For Si2GeO6 (C222), the biaxial strain in the (100) plane is sought that yields a density of 2.818 g/cm³, with a tolerance of 0.005 g/cm³. Answers are obtained from r2SCAN calculations carried out with VASP. In the present work, only the settings 0, +1.2, +2.4 and +3.6 % were accessible to calculation.

The search starts at +3.6 % and returns 2.757 g/cm³.

The value obtained so far is too low. Since stretching a crystal usually lowers its density, the next run used +1.2 %, which gave 2.821 g/cm³. This falls within the tolerance, and the search is accordingly concluded.